### Density as a selection criterion for crystals that contain oxygen

Which of 13 crystals that contain oxygen has a density of 6.12 g/cm³, within 0.10 g/cm³? The density is calculated with MS2 in VASP, one candidate at a time.

The search is guided by the mean atomic mass, which is known for all candidates:

```
candidate   structure  mean atomic mass (u)
SrHf2SnO6      P4/mmm                 65.93
K2SrTa2O7      I4/mmm                 53.31
HfTiSi2O8       I-4m2                 34.21
Sc2O3            R-3c                 27.58
ZrHf2TiO8       P-42m                 52.01
NaLiNb2O6          R3                 31.17
KNbO3            Amm2                 36.00
Nb4As2O         P-6m2                 76.78
ScNbPb2O6        Pmm2                 64.83
Ta2ZnO6          C2/m                 58.14
Hf2TiPb3O9     P4/mmm                 78.03
Sc2AlBiO6          R3                 42.19
HfSi2GeO8       I-4m2                 36.27
```

Among crystals that contain oxygen, earlier results show a common trend: the higher the mean atomic mass, the higher the density, in most cases. This trend directs the search.

We start with Sc2O3, which gives 3.87 g/cm³.

This is too low, so a crystal with a higher mean atomic mass is taken next: ZrHf2TiO8, with 52.01 u. It gives 8.09 g/cm³.

The last two points, taken on a straight line, give about 40.61 u as the mean atomic mass for the target. The nearest remaining crystal is Sc2AlBiO6, at 42.19 u, and it yields 6.05 g/cm³.

This crystal is the one sought, and the search ends.